This section looks for the biaxial strain in the (010) plane that brings the band gap of Ge2SeS (Pmn2_1) to 1.23 eV within 0.03 eV. Each run is a GLLB-SC calculation in GPAW. All structures used here were first relaxed with rev-vdW-DF2. Runs can only be done at the following settings: -1.5, -1, -0.5 and 0 %.

Starting at −1.5 %, we obtain 0.90 eV. The first run, at the outermost setting, gave a value that is too low. With that, the search can only move in one direction. Next comes −1 %, with a result of 1.06 eV.

The linear estimate from the last two runs is about −0.47 %. At −0.5 %, the nearest available setting, we get 1.23 eV. The run at −0.5 % gives 1.23 eV, which is within tolerance. The search took three runs.